Determination of the pressure at which KYS2 (R-3m) attains a specified band gap

This entry determines, by calculations with r2SCAN in Quantum ESPRESSO, the pressure that brings the band gap of KYS2 (R-3m) to 2.801 eV within 0.006 eV. Before these calculations, the structures were relaxed with PBE. Results can be obtained at 0, 1, 2 and 3 GPa and at no other setting.

Starting at 1 GPa, one obtains 2.755 eV. With the value too low and only one run available, the direction is unknown, and a second run at 3 GPa returns 2.672 eV. From the last two runs, a linear estimate puts the target at about −0.1 GPa. At 0 GPa, the nearest setting to this, the result is 2.798 eV. The target of 2.801 eV is met at 0 GPa, with 2.798 eV, after three runs.